**Searching crystals of space group P4mm for a target transverse speed of sound**

Out of 10 crystals of space group P4mm, we want one whose transverse speed of sound comes to 1.180 km/s, with a tolerance of 0.060 km/s. The transverse speed of sound is computed with PET-OMat-S in UPET 0.3.1, one candidate after another.

Here are the volumes per atom of the candidates, all from earlier calculations.

| candidate | volume per atom (Å³) |
|---|---|
| ScNbMnCo | 14.9 |
| FeNiPtW | 13.7 |
| VWSi3Ge | 13.7 |
| Ni2PdPt | 13.2 |
| TaNbW2 | 17.1 |
| Al3NiRhRu | 13.1 |
| CoNiCu2 | 11.3 |
| ZrTiPb2O6 | 14.3 |
| Cs2KLiCl4 | 36.5 |
| TiTaRhRu | 15.4 |

The choice is guided by what earlier results show for crystals of space group P4mm: where the volume per atom is larger, the transverse speed of sound is mostly lower. Our first candidate, ZrTiPb2O6, gives a transverse speed of sound of 2.284 km/s. Too high. We pick TaNbW2, whose volume per atom is larger at 17.1 Å³, and obtain 2.128 km/s. Fitting a straight line to the last two results gives a volume per atom of about 34.1 Å³. The best match left is Cs2KLiCl4 (36.5 Å³), which comes out at 1.221 km/s. This crystal meets the target of 1.180 km/s within the tolerance, so we stop after three runs.